This section looks for a crystal among 12 crystals that contain vanadium whose longitudinal speed of sound is 6.55 km/s, within 0.10 km/s. Candidates are calculated one after another with PET-OMat-S in UPET. For each candidate, the table gives the mean atomic mass, which is known beforehand.

| candidate | structure | mean atomic mass (u) |
|---|---|---|
| VPdTe2S2 | P2/m | 79.45 |
| VIr2RuO8 | Cmm2 | 55.37 |
| NbVW2Si5 | Cm | 72.44 |
| VMoSi2Ge2 | F222 | 58.05 |
| ZrTiVSi3 | Amm2 | 45.71 |
| VCo4Ge | Pmc2_1 | 59.88 |
| TaVIr2 | P4/mmm | 154.08 |
| TiVCN | P3m1 | 31.21 |
| VWCN | P2/m | 65.20 |
| TiVCrN3 | P3m1 | 32.14 |
| VW2N3 | P-6m2 | 76.77 |
| VNiAg | Imm2 | 72.50 |

Earlier results for crystals that contain vanadium show that those with a higher mean atomic mass mostly have a lower longitudinal speed of sound. This guides the choice of candidates.

Starting with VCo4Ge, the calculation gives 5.81 km/s. With the result too low, ZrTiVSi3 follows, having a lower mean atomic mass of 45.71 u. It gives 6.70 km/s. A straight line through the last two results puts the target at a mean atomic mass of about 48.10 u. Of the remaining candidates, VIr2RuO8 comes nearest (55.37 u), and it gives 6.55 km/s. This is the crystal that was looked for, so the search ends here.